The aim is the biaxial strain in the (100) plane that brings the mean nearest-neighbour distance of Si5Ge3 (Amm2) to 2.3772 Å within 0.0030 Å. The calculations use PBE in CP2K. Calculations are available only at -2, -1, 0, +1 and +2 %.

Starting at +1 %, we obtain 2.4053 Å.

The value so far is too high. Since stretching a crystal usually moves its atoms apart, the next run used -1 %, which gave 2.3790 Å. This result lies within the tolerance, which ends the search after two runs.